# Which pressure gives GeSnTeS (P4/mmm) the lattice parameter c we want

So for GeSnTeS (P4/mmm), we're looking for the pressure where the lattice parameter c comes out at 5.931 Å, within 0.005 Å. The runs are r2SCAN, done in VASP 6.6.1. The choices are 0, 1, 2 and 3 GPa. Those are the only settings we can run.

Start with 2 GPa. It comes out at 5.963 Å. Right now we are too high. Here is the physics: pressure usually shortens the lattice parameters. That points to 3 GPa. The result is 5.929 Å. This one is within the tolerance. So we are finished. It took two runs. If we interpolate between the runs, we'd hit exactly 5.931 Å at about 2.94 GPa.